Which biaxial strain in the (001) plane gives ScBSe3 (I-4m2) a density of 4.74 g/cm³? A deviation of up to 0.02 g/cm³ is accepted. The density is calculated with PBE in CP2K 2026.2. The available settings are -1.5, 0, +1.5 and +3 %. No others can be computed.

A first calculation at 0 % gives 4.67 g/cm³. The result is too low, and stretching a crystal usually lowers its density. So -1.5 % is the next setting. It yields 4.78 g/cm³. No setting meets the target of 4.74 g/cm³. The neighbouring settings -1.5 % and 0 % bracket it, but neither result is within the tolerance. The closer one is -1.5 %, with 4.78 g/cm³. A straight line between the two results reaches 4.74 g/cm³ at about -1.0 %.